Among 13 crystals that contain magnesium, a crystal is sought whose effective electron mass is 0.333 mₑ, within 0.010 mₑ. Each candidate is calculated in turn with mBJ, using VASP. The crystal structures had been relaxed beforehand with a different method, PBEsol. From earlier calculations, the candidates have the following values of band gap.

| candidate | band gap (eV) |
|---|---|
| MgSO4 (Cmcm) | 8.4 |
| MgGeN2 (R-3m) | 3.7 |
| MgZnCd2O4 (P-4m2) | 2.1 |
| MgAg2GeS4 (Ama2) | 1.6 |
| Mg2ZrSnO6 (Fm-3m) | 3.2 |
| MgCdSe2 (P3m1) | 2.7 |
| Mg2ZnCdO4 (R-3m) | 3.4 |
| Mg2HfTiO6 (P4/mmm) | 3.6 |
| Mg2SiO4 (spinel) | 6.9 |
| Mg2SnS3 (P-3m1) | 1.6 |
| Mg3In2GeO8 (Cm) | 3.8 |
| Mg2HfSiO6 (R3) | 6.9 |
| MgZnAs2O7 (C2) | 4.4 |

Within crystals that contain magnesium, earlier data show that crystals with a larger band gap mostly also have a larger effective electron mass. This is used to direct the search.

The first candidate is Mg2ZnCdO4, whose effective electron mass comes out as 0.417 mₑ. The result exceeds the target, so the search turns to a smaller band gap. With MgZnCd2O4, whose band gap is 2.1 eV, the value is 0.338 mₑ. The crystal therefore meets the requirement, and the search stops after two runs.